# Searching over the biaxial strain in the (001) plane for a target mean nearest-neighbour distance in Rb2S (antifluorite)

The task is to find the biaxial strain in the (001) plane at which Rb2S (antifluorite) has a mean nearest-neighbour distance of 3.3936 Å, allowing a deviation of 0.0020 Å. To do so, we perform calculations with PBE in VASP 6.6.1. Only the settings -3, -2, -1 and 0 % are available for the calculations.

The first run, at -1 %, gives 3.3773 Å. The value so far is too low. We know that stretching a crystal usually moves its atoms apart, so the next setting to try is 0 %. It gives 3.3927 Å. With this result the target is met within the tolerance. In total the search required two runs.